## Tuning the density of states near the Fermi level of Nb (bcc) by share of Nb replaced by Ti

Aim: to find the share of Nb replaced by Ti at which the density of states near the Fermi level of Nb (bcc) reaches 1.84 states/eV per atom, within 0.02 states/eV per atom. Method: PBE calculations in ABINIT. The protocol allows calculations at 0, 25, 50, 75 and 100 % and at no intermediate or further settings.

Run 1, at 0 %, gives 1.41 states/eV per atom. Since the result at the extreme setting was already too low, the search continues on the one remaining side with 25 %, which gives 1.65 states/eV per atom.

Drawing a straight line through the two latest results puts the target near 45 %, so the next run is at 50 %. It gives 1.83 states/eV per atom. This meets the target of 1.84 states/eV per atom within the tolerance, and the search stops here.